**SiO2 (C2/c): finding the biaxial strain in the (010) plane that gives a target minimum direct gap**

Using mBJ in VASP 6.6.1, we searched for the biaxial strain in the (010) plane at which SiO2 (C2/c) has a minimum direct gap of 8.508 eV, within 0.006 eV. Before these calculations, the structures were relaxed with PBE. Only -1.6, -0.8, 0, +0.8 and +1.6 % are available as settings for the runs.

Starting at 0 %, we obtain 8.524 eV.
The value is too high, and one run does not show which way to go. A run at −0.8 % gives 8.537 eV.
The linear estimate is +0.98 %. The nearest setting we can use is +0.8 %. It gives 8.496 eV.
0 % and +0.8 % are adjacent settings, and the target of 8.508 eV falls between their results. Neither result lies within the tolerance. The search therefore ends without a match. The nearest result is 8.496 eV, from +0.8 %. By linear interpolation, the target would be reached near +0.46 %.